## Finding the biaxial strain in the (0001) plane at which Al2AsP (R3m) reaches a target in-plane stress

For Al2AsP (R3m), we look for the biaxial strain in the (0001) plane that brings the in-plane stress to -4.81 GPa, allowing a deviation of 0.40 GPa, and we do so by running r2SCAN calculations in GPAW 26.7.0. In answering this, we are restricted to the settings at which a run can be made, namely -2.4, -1.2, +1.2 and +2.4 %.

The first run, at +1.2 %, gives 2.16 GPa. We know that more stretching needs more tensile stress. With the current value too high, this points us toward -2.4 %, and the run there gives -4.83 GPa. Since this is within the tolerance of the target, the search ends at this point. By interpolation between the runs, we can place the exact value of -4.81 GPa at roughly -2.39 %.